Among 14 crystals that contain nickel, the search looks for a transverse speed of sound of 3.5 km/s, within 0.1 km/s. Each candidate is calculated in turn with r2SCAN in VASP.

The table lists the mean nearest-neighbour distance of every candidate, taken from earlier calculations.

```
candidate,structure,mean nearest-neighbour distance (Å)
MgNi2Sb,Heusler,2.6458
ScNiP,half-Heusler,2.4493
NiPt,P4/mmm,2.5754
NiAu2Sn,P4/mmm,2.8344
VNi4Mo,Pmmm,2.4961
NiF2,P4_2/mnm,1.9886
Al3Ni5,Cmmm,2.4294
LuNiSb,half-Heusler,2.6990
Fe3Ni,Fm-3m,2.4681
NiIrSi4,P4/mmm,2.3680
NiO,P4_2/mmc,1.8694
ScNiBi,half-Heusler,2.6917
NiSi,Pmmn,2.3335
NiSi,P4/mmm,2.4523
```

Among crystals that contain nickel, a larger mean nearest-neighbour distance has mostly gone with a lower transverse speed of sound in earlier results, and the choice follows this.

For NiPt, the first candidate, the result is 2.5 km/s. To bring the value up, NiSi (Pmmn) follows, whose mean nearest-neighbour distance of 2.3335 Å is smaller. Result: 3.5 km/s. That matches the target of 3.5 km/s, so this is the crystal sought. The search ends after two runs.